For C (diamond), we search for the biaxial strain in the (001) plane that gives a minimum direct gap of 5.47 eV, within 0.01 eV. Each run uses PBEsol+D3 in GPAW 26.7.0. The crystal structures used here are relaxed beforehand with PBE. Only -1.5, -1, -0.5 and 0 % are available as settings for the runs.

Our first run uses 0 % and returns 5.57 eV. We begin at the edge of the range and get a value that is too high. This leaves one direction open, so we continue with −1 % and obtain 5.50 eV. From the last two runs, a linear estimate gives about −1.43 %. The nearest setting we can use is −1.5 %, and it gives 5.47 eV. This lies within the tolerance, so the search stops here after three runs.